Runs with r2SCAN in VASP are used to locate the share of Nb replaced by W at which the volume per atom of Nb (bcc) equals 17.5 Å³, within 0.1 Å³. The calculations can be done at 0, 25, 50, 75 and 100 % and at no other settings.

Starting at 50 %, the result is 16.8 Å³.

Too low. One run does not show which way to go, so a second run at 25 %: 17.5 Å³.

The target was 17.5 Å³, and this result is within tolerance. Done.